Which of 10 crystals of four elements has a bulk modulus of 48.65 GPa, within 6.00 GPa? I calculate the bulk modulus with PET-OMat-S in UPET, one candidate at a time.

From earlier calculations I already have the volume per atom for every candidate:

```
candidate	volume per atom (Å³)
In5SbAs3P (R3m)	30.324
Ba2MnMoO6 (Fm-3m)	14.237
La2TiGaO6 (P4/mmm)	12.232
MnZn3Cd2O6 (P3m1)	14.179
Fe3CoAg4Pt4 (Pmm2)	15.174
Zn2NiCuS8 (P-1)	16.813
NiIr2RuSi8 (Pmmm)	14.992
HfTi3Nb2N6 (P4/mmm)	10.520
Fe3CoNi2P3 (Amm2)	11.008
CrCuAsBr (R3m)	20.668
```

For crystals of four elements, earlier results link a larger volume per atom to a lower value of bulk modulus in most cases. I pick candidates with this in mind.

First I calculate Ba2MnMoO6 and get 116.92 GPa. That is too high, so I take a crystal with a larger volume per atom next: CrCuAsBr, whose volume per atom is 20.668 Å³. It gives 50.55 GPa. This crystal meets the target, and I end the search.